Finding the pressure that gives SiGe (zinc blende) the mean nearest-neighbour distance we want

We want the pressure at which the mean nearest-neighbour distance of SiGe (zinc blende) reaches 2.3712 Å, within 0.0020 Å, and we find it with LDA calculations in the unnamed code. We can only run calculations at 0, 1, 2, 3 and 4 GPa, so those are the settings we have to work with.

We begin with 3 GPa, which gives 2.3545 Å.

Right now we are too low. Here the physics helps: pressure usually brings the atoms closer together. That points us to 2 GPa, which gives 2.3627 Å.

A straight line through our last two results says about 1.0 GPa. We pick 1 GPa, the setting nearest to it, and get 2.3713 Å.

That is within the tolerance, so we stop here after three runs.